### Which of the films that contain lithium has the electron affinity we want?

Here we have 9 films that contain lithium, and we look for one with an electron affinity of 1.74 eV, within 0.08 eV. The electron affinity is calculated for one candidate at a time with PBEsol in GPAW.

Before we start, it helps to look at the band gap of each candidate. These values come from earlier calculations:

| candidate | crystal structure | film | band gap (eV) |
|---|---|---|---|
| LiBiTeSe(100) | Pmn2_1 | 4.5 Å | 1.222 |
| Li3Sb(110) | Fm-3m | 4.6 Å | 0.525 |
| KNaLi2Te2(110) | Pmma | 4.6 Å | 2.139 |
| NaLiCl2(110) | P4/mmm | 8.1 Å | 5.324 |
| Li2ScBiS4(010) | C2/m | 3.8 Å | 2.759 |
| Li2HCl(11-20) | R-3m | 15.0 Å | 3.659 |
| CaLi4MgSi2(11-20) | R3m | 4.5 Å | 0.155 |
| LiAlS2(11-20) | R3m | 5.6 Å | 1.985 |
| Li4PH(001) | I4_1/a | 15.1 Å | 1.234 |

For films that contain lithium, a larger band gap mostly goes with a smaller electron affinity, as earlier results show. That helps us decide which candidate to try.

We begin with Li2ScBiS4(010), and the result is 2.93 eV. Too high. So we look for a larger band gap and choose NaLiCl2(110), at 5.324 eV. Its result is 1.41 eV. The value is below the target. We move to a smaller band gap and pick Li2HCl(11-20), with 3.659 eV, which gives 1.77 eV. We have found our crystal, so the search is finished.